Finding the pressure at which CoCu (Cmmm) reaches a set mean nearest-neighbour distance

Aim: find the pressure at which the mean nearest-neighbour distance of CoCu (Cmmm) reaches 2.3818 Å, within 0.0030 Å. Calculations with PBEsol in VASP 6.6.1 answer this. The available settings are 0, 5, 10 and 20 GPa. No other setting can be run.

The first run, at 0 GPa, gives 2.4015 Å. The value is too high. We know that pressure usually brings the atoms closer together. So we move to 10 GPa. The result is 2.3657 Å.

From the last two runs, a straight line puts the target at about 5.5 GPa. At 5 GPa, the closest setting, the run gives 2.3826 Å. The result is close enough to the target. No further run is needed.